**Screening crystals that contain barium for a target volume per atom**

Which of 13 crystals that contain barium has a volume per atom of 18.67 Å³, within 1.00 Å³? We calculate the volume per atom with PET-OMat-S in UPET, one candidate at a time. The following table lists the candidates together with their known mean atomic mass.

| candidate | mean atomic mass (u) |
|---|---|
| BaZrGa2Pb2 (Amm2) | 130.4 |
| Ba2TeS (R-3m) | 108.6 |
| KBaI3 (P4/mbm) | 111.4 |
| BaNi2GeSn (I4mm) | 89.2 |
| Ba2HfVO6 (P4/mmm) | 60.0 |
| BaSnS2 (R-3m) | 80.0 |
| BaMg4 (I4/mmm) | 46.9 |
| Ba2ZrTe4 (I4/mmm) | 125.2 |
| Ba2SiGe3 (C222_1) | 86.8 |
| Ba2ZnMoO6 (Fm-3m) | 53.2 |
| BaMn2P2 (I4/mmm) | 61.8 |
| Ba2MgReO6 (Fm-3m) | 58.1 |
| Ba2VAsO6 (P4/mmm) | 49.7 |

The choice is guided by earlier results for crystals that contain barium, in which a higher mean atomic mass mostly goes with a larger volume per atom.

Ba2HfVO6 is the first candidate. Its result is 13.83 Å³.

Because the last result is too low, the next choice is BaSnS2, a crystal with a higher mean atomic mass (80.0 u). It gives 29.50 Å³.

We next take BaMn2P2, whose mean atomic mass of 61.8 u is closest to the linear estimate of 66.2 u from the last two results. It gives 18.62 Å³.

This matches the target of 18.67 Å³ within the tolerance, so this crystal is the one we were looking for, found after three runs.